The task is to determine the pressure that brings the basal-plane product of resistivity and mean free path of Sc (hcp) to 14.14 ×10⁻¹⁶ Ω m² ± 0.05 ×10⁻¹⁶ Ω m², by calculations with PBE in VASP. Only the settings 0, 1.5, 3 and 4.5 GPa can be computed.

A first calculation at 4.5 GPa yields 13.20 ×10⁻¹⁶ Ω m². A value too low at the extreme setting leaves settings on one side only. Of these, 1.5 GPa comes next. Its result is 13.80 ×10⁻¹⁶ Ω m². The last two runs, joined by a straight line, meet the target near -0.2 GPa. Of the available settings, 0 GPa is closest. It gives 14.15 ×10⁻¹⁶ Ω m². This is within the tolerance, and the search ends.